## How the pressure can bring NaLaTi2O6 (Fm-3m) to a wanted volume per atom

This part of the report searches for the pressure that gives NaLaTi2O6 (Fm-3m) a volume per atom of 11.303 Å³, within 0.020 Å³, based on calculations with r2SCAN in VASP. Only the settings 0, 1.5, 3 and 6 GPa were available for the runs.

Starting at 0 GPa, the calculation returns 11.636 Å³. Physics gives a clear hint here: pressure lowers the volume per atom. With the value too high, the next setting to try was 3 GPa, and it produced 11.466 Å³. From a linear estimate based on the last two runs, the target should be reached at about 5.9 GPa. Running at the nearest available setting, 6 GPa, gives 11.309 Å³. This is close enough to the target of 11.303 Å³, so the search ended after three runs.